This search asks at which pressure GaAs (NiAs type) reaches a volume per atom of 18.1 Å³, within 0.1 Å³. VASP with PBE+D3(BJ) supplies the values. Only the settings 0, 4, 8 and 12 GPa are available for a run, and the search stays within them.

A first run at 0 GPa returns 19.0 Å³. At this point the value is too high. The next run uses 4 GPa, because pressure lowers the volume per atom, and it gives 18.1 Å³. The search ends here, since the result matches 18.1 Å³ within the tolerance.